The question for InN (rock salt) is at which pressure its mean nearest-neighbour distance reaches 2.277 Å, within 0.002 Å. We are answering it with PBEsol calculations in GPAW. For now, the set of settings we can run is limited to 0, 3, 6 and 12 GPa.

At 0 GPa, the starting point, the result is 2.320 Å. So far the result is too high. Since pressure usually brings the atoms closer together, we moved to 3 GPa next, and that gave 2.308 Å. Drawing a straight line through the last two results puts the target near 10.7 GPa. We ran the closest available setting, 12 GPa, and got 2.276 Å. That is within the tolerance, so the search ends here after three runs.

The table below lists every run described above, in the order in which it was done.

```
pressure (GPa)  mean nearest-neighbour distance (Å)
0                                             2.320
3                                             2.308
12                                            2.276
```